### Co2Pd (Immm): the thickness of a film with (001) faces required for a prescribed mean nearest-neighbour distance

We sought the thickness of a film with (001) faces at which the mean nearest-neighbour distance of Co2Pd (Immm) reaches 2.4826 Å, within 0.0040 Å, using MEAM calculations in LAMMPS. Runs can be carried out only at 4, 7.9, 11.9 and 15.8 Å, with no intermediate settings.

The search starts at 7.9 Å with a result of 2.5338 Å.

Being too high, this value called for a second run to establish the direction, and at 11.9 Å we find 2.5495 Å.

The direction proved wrong, so we continued at 4 Å, on the opposite side, where the result is 2.4821 Å.

The value is within the tolerance, which ends the search.